**Which pressure brings MgSnTeSe (P-6m2) to the target lattice parameter a?**

The aim is to find the pressure at which MgSnTeSe (P-6m2) reaches a lattice parameter a of 4.504 Å, to within 0.004 Å. We use rev-vdW-DF2 calculations, run in VASP 6.6.1. Calculations are only available at the following settings: 0, 0.5, 1 and 1.5 GPa.

The first run, at 1.5 GPa, gives 4.454 Å.

With the value too low at this point, the physics helps: pressure usually shortens the lattice parameters. Following that, the next setting is 0.5 GPa, which gave 4.503 Å. With that, the result is within the tolerance and the search is done.